**Crystals of space group R3: looking for a suitable longitudinal speed of sound**

Here is the search for a longitudinal speed of sound of 6.5 km/s, within 0.1 km/s, among 13 crystals of space group R3. The longitudinal speed of sound was calculated for one candidate at a time, with SevenNet-l3i5 in SevenNet. Here are the mean nearest-neighbour distances of the candidates, as known from previous calculations:

```
candidate   mean nearest-neighbour distance (Å)
Li2SnTeO6                                  1.97
Sc2AlN3                                    1.99
Ru4SiGe3                                   2.43
CoNi3O6                                    1.90
Al3GaO6                                    1.89
LiTi2SbS6                                  2.45
LiTa2AuO6                                  2.02
Ni8Si7Ge                                   2.37
MgHgGeSnO6                                 2.01
NaAgBi2O6                                  2.20
Al2GaInS6                                  2.43
YTi3O6                                     2.05
Mg2TiGeO6                                  1.92
```

For crystals of space group R3, previous results suggest that where the mean nearest-neighbour distance is larger, the longitudinal speed of sound is mostly lower. I let that guide the search. The first candidate was Al2GaInS6, with a longitudinal speed of sound of 5.8 km/s. Being below the target, this pointed towards a smaller mean nearest-neighbour distance, so I took NaAgBi2O6 next, with a mean nearest-neighbour distance of 2.20 Å, and got 3.4 km/s. NaAgBi2O6 went the wrong way, contrary to the rule of thumb, which shows that the mean nearest-neighbour distance is not the whole story. With the result too low, I turned to Al3GaO6, which has a smaller mean nearest-neighbour distance (1.89 Å), and obtained 9.2 km/s. Fitting a straight line to the last two results gives a mean nearest-neighbour distance of 2.03 Å or so for the target. Among the rest, LiTa2AuO6 is closest at 2.02 Å, and its value came to 4.5 km/s. Going by a straight line through the last two results, the target should lie at a mean nearest-neighbour distance near 1.96 Å. I chose Li2SnTeO6 (1.97 Å), the closest of those not yet tried, and got 6.4 km/s. So this is the crystal in question, and the search ended after five runs.